Which of 13 films that contain silicon reaches a surface energy of 1.349 J/m², within 0.050 J/m²? To answer this, the surface energy is calculated with HSE06 in the unnamed code, one candidate after another.

The table below gives the mean nearest-neighbour distance of the candidates, taken from earlier calculations.

| candidate | crystal structure | film | mean nearest-neighbour distance (Å) |
|---|---|---|---|
| CdSiN2(010) | Pna2_1 | 6.7 Å | 1.81 |
| ZnSiO3(11-20) | R-3 | 7.1 Å | 1.75 |
| SiO2(110) | rutile | 8.9 Å | 1.73 |
| Cu2SiS3(110) | Cmc2_1 | 16.3 Å | 2.16 |
| MgSiO3(110) | Cmcm | 10.3 Å | 1.80 |
| Ag2SiTe3(010) | Cmc2_1 | 3.8 Å | 2.53 |
| CdSiP2(110) | I-42d | 10.0 Å | 2.30 |
| CdAg2SiS4(100) | I-42m | 8.3 Å | 2.24 |
| Ag2SiSe3(010) | Cmc2_1 | 10.8 Å | 2.36 |
| SrCu2SiS4(100) | I-42m | 9.2 Å | 2.28 |
| Sr3SiO(001) | Pnma | 10.6 Å | 2.63 |
| AlSiP3(001) | Pnma | 6.1 Å | 2.26 |
| Cd2SiSnP4(100) | I-4 | 11.5 Å | 2.36 |

Previous results for films that contain silicon suggest an opposing trend: where the mean nearest-neighbour distance is larger, the surface energy is mostly lower, and the search draws on this. The first crystal calculated is SrCu2SiS4(100), which gives 0.356 J/m². Since this is too low, a crystal with a smaller mean nearest-neighbour distance is taken next: SiO2(110), with a mean nearest-neighbour distance of 1.73 Å, which gives 1.383 J/m². This crystal thus meets the target of 1.349 J/m², which concludes the search.